Goal: among 11 crystals that contain silicon, find one with a band gap of 5.35 eV within 0.20 eV. The band gap is computed with RPBE in GPAW 26.7.0 for one candidate after another. I did not relax the structures in this step. They had been relaxed with PBE beforehand. The table below gives the known mean atomic mass of each candidate.

\begin{tabular}{lrr}
\hline
candidate & structure & mean atomic mass (u) \\
\hline
ScInSi2O7 & C2 & 30 \\
SiO2 & P6\_3/mmc & 20 \\
ZrSi3O8 & P3 & 25 \\
Ta2ZnSi & Pmmm & 114 \\
RuSi & P2\_13 & 65 \\
Hf3Si3N8 & R3 & 52 \\
CoPtRu2Si8 & P4mm & 57 \\
HfTaSi4 & F222 & 79 \\
Ni2SiGe & Pmm2 & 55 \\
TaSi3Ge2C2 & P3m1 & 54 \\
Cd4SiSnO8 & F-43m & 52 \\
\hline
\end{tabular}

Earlier results for crystals that contain silicon show that those with a higher mean atomic mass mostly have a smaller band gap. This relation guides the choice among the candidates.

1. The first candidate is RuSi, with a band gap of 0.22 eV.
2. Below the target, so next comes SiO2, whose mean atomic mass is lower at 20 u. It gives 5.44 eV.

This crystal meets the criterion, so I stopped after two runs.